**Finding a wanted density among crystals of two elements**

Among 11 crystals of two elements, I searched for one with a density of 4.67 g/cm³, within 0.40 g/cm³. The calculations used PET-OMat-S in UPET, one candidate per run.

The mean atomic mass is already known for each candidate. Here it is:

```
candidate    structure  mean atomic mass (u)
AlP           P6_3/mmc                 28.98
TaCo3             R-3m                 89.44
MoN        zinc blende                 54.98
Ti2O3             R-3c                 28.75
Ge3P4           P6_3/m                 48.83
RhMo3            P-6m2                 97.69
PtW             P4/mmm                189.46
CdSb          wurtzite                117.09
LuHf           WC type                176.73
Ba2Bi3            Immm                180.32
MgO2          fluorite                 18.77
```

The choice was guided by earlier results for crystals of two elements. In those, a higher mean atomic mass mostly came with a higher density.

Ba2Bi3 came first. Its density is 7.52 g/cm³. That is too high. So the next candidate has a lower mean atomic mass: CdSb, at 117.09 u. It gives 5.78 g/cm³. The last two results, on a straight line, reach the target at a mean atomic mass near 76.75 u. Among the candidates left, TaCo3 is nearest with 89.44 u. It comes out at 12.37 g/cm³. The rule of thumb doesn't hold for TaCo3. Its result moved away from the target, so mean atomic mass is not the whole story. With the result above the target, the search moves to a lower mean atomic mass and takes Ti2O3 (28.75 u), which gives 4.51 g/cm³. That matches the target of 4.67 g/cm³. The search ends with this crystal, after four runs.